## A crystal with a target maximum zone-centre phonon frequency without LO shift from a set of crystals of space group Pm

Which of 10 crystals of space group Pm has a maximum zone-centre phonon frequency without LO shift of 356.9 cm⁻¹ within 10.0 cm⁻¹ is determined by MACE-MPA-0 calculations in MACE, one candidate at a time.

Earlier calculations give the mean nearest-neighbour distance of each candidate, listed below.

| candidate | mean nearest-neighbour distance (Å) |
|---|---|
| Ti2Ta2CN | 2.125 |
| Zr4CoNi3Si4 | 2.487 |
| TiTa2CN2 | 2.082 |
| Mg8Te3Se2S3 | 2.579 |
| TiSbTe2Se2 | 2.677 |
| PdPt3Si4 | 2.433 |
| Mg2In2HgPb | 3.102 |
| Ti4Ni4Si3Ge | 2.414 |
| Ta2NbPN2 | 2.186 |
| TiPt4Si3 | 2.439 |

The choice is guided by earlier results for crystals of space group Pm: where the mean nearest-neighbour distance is larger, the maximum zone-centre phonon frequency without LO shift is mostly lower.

The search begins with TiSbTe2Se2, at 235.7 cm⁻¹. This is too low, so a crystal with a smaller mean nearest-neighbour distance is next: Ti4Ni4Si3Ge, at 2.414 Å. It gives 375.3 cm⁻¹. A linear estimate from the last two results gives a mean nearest-neighbour distance of about 2.449 Å. The closest remaining candidate, TiPt4Si3 at 2.439 Å, yields 365.6 cm⁻¹. The result meets the target of 356.9 cm⁻¹ within tolerance, and the search ends with this crystal after three runs.